The aim was an electron mean free path at 300 K of 9.1 nm for Sn (I4_1/amd), with a tolerance of 0.1 nm, reached by varying the biaxial strain in the (001) plane. All runs were done in the unnamed plane-wave code at the PBEsol level. Runs were available for 0, +1.5, +3 and +4.5 %, and only for these.

Starting at +4.5 %, the calculation returned 6.3 nm.

The first run used a setting at one end of the range and gave a value that was too low. The search therefore moved to the only side left and tried +3 %, which gave 7.5 nm.

The straight line through the last two points crossed the target at about +1.0 %. At +1.5 %, the nearest setting, the result was 8.6 nm.

A further step in the same direction, to 0 %, gave 9.1 nm.

This was within the tolerance, and the search ended after four runs.